# The thickness of a hydrogen-capped film with (111) faces at which Si (diamond) reaches a given ionisation energy

The question here is what thickness of a hydrogen-capped film with (111) faces brings the ionisation energy of Si (diamond) to 5.394 eV, within 0.010 eV. Runs with PBE0@PBE in GPAW 26.7.0 are used to find it. All crystal structures in this set come from an earlier relaxation with PBEsol. The data set contains runs for 6.3, 9.4, 12.5 and 15.7 Å, and for no other settings.

Starting at 6.3 Å, the calculation gives 5.621 eV. The first run used a setting at one end of the available range, and its value came out too high. Only settings on one side of it remain, so the next run uses 9.4 Å. It gives 5.503 eV. Moving further in the same direction, the run at 12.5 Å gives 5.439 eV. That moved toward the target without reaching it. Going further, to 15.7 Å, gives 5.400 eV. The result is within the tolerance, so the search stops here.